The question addressed here is at which pressure the volume per atom of SiGe2C (R3m) equals 15.511 Å³ to within 0.100 Å³. Calculations with PBE in VASP 6.6.1 are used to answer it. The available runs are restricted to the settings 0, 3, 6, 9 and 12 GPa.

Starting at 0 GPa, the calculation returns 16.239 Å³. As the current value is too high and pressure lowers the volume per atom, the search moves to 3 GPa. The result there is 15.726 Å³.

The direction of the last step was correct, but the target was not reached. Continuing to 9 GPa gives 14.551 Å³. The results at 3 GPa and 9 GPa enclose the target. A run at the intermediate setting 6 GPa gives 15.126 Å³. Neither 3 GPa nor 6 GPa, which are neighbours among the available settings, gives a result within the tolerance, although the target of 15.511 Å³ lies between them. The nearest is 3 GPa with 15.726 Å³. Interpolating linearly, the target would be reached at about 4.1 GPa.